For IrO2 (single layer), we look for the biaxial strain in its plane that brings the mean nearest-neighbour distance to 2.0170 Å, allowing a tolerance of 0.0007 Å. Each run is a calculation with PBEsol in GPAW. It is worth stating the constraint explicitly: the only settings available for runs are 0, +0.5, +1 and +2 %.

We begin at 0 % and obtain 2.0028 Å. The value so far is too low. Since stretching a crystal usually moves its atoms apart, the next setting should lie on the side this indicates, and so we take +1 %, which gives 2.0101 Å.

If we draw a straight line through the last two points, it meets the target near +1.95 %. We take +2 %, the closest setting we have, and obtain 2.0175 Å. This result is within the tolerance, so the search is finished.